## Biaxial strain in the (11-20) plane required for a target band gap in MgGeO3 (R32)

A target band gap of 4.99 eV, with a tolerance of 0.02 eV, is set for MgGeO3 (R32). The required biaxial strain in the (11-20) plane is located by calculations with HSE06@PBE in GPAW 26.7.0. Before these calculations, the structures were relaxed with r2SCAN. Runs are possible only at the following settings: -1.6, -0.8, 0, +0.8 and +1.6 %.

At 0 %, a value of 4.90 eV is obtained in the first run.

The value falls short of the target. Since the direction is not known from a single run, a second run is made at −0.8 %, giving 4.99 eV. This is within the tolerance, and the search ends after two runs.